At which pressure does the lattice parameter a of Zn3CuGe2O6 (P4mm) come to 3.857 Å, within 0.003 Å? This is determined here by calculations with rev-vdW-DF2, carried out in VASP 6.6.1. Only the settings 0, 1.5, 3 and 6 GPa were available for the runs.

A first calculation at 0 GPa returns 3.866 Å. At this point the result is too high. It is known that pressure usually shortens the lattice parameters. This points the search toward 3 GPa, where the value is 3.835 Å. According to a straight line through the previous two runs, the target lies at about 0.9 GPa. At 1.5 GPa, the setting closest to this, the calculation gives 3.850 Å. Both neighbouring settings, 0 GPa and 1.5 GPa, miss the tolerance, although the target of 3.857 Å lies between their results. The search therefore reports 1.5 GPa as the closest, with 3.850 Å. Interpolating linearly between the two results gives an estimate of about 0.8 GPa.

All runs are collected in the following table in the order in which they were carried out.

```
pressure (GPa)  a (Å)
0               3.866
3               3.835
1.5             3.850
```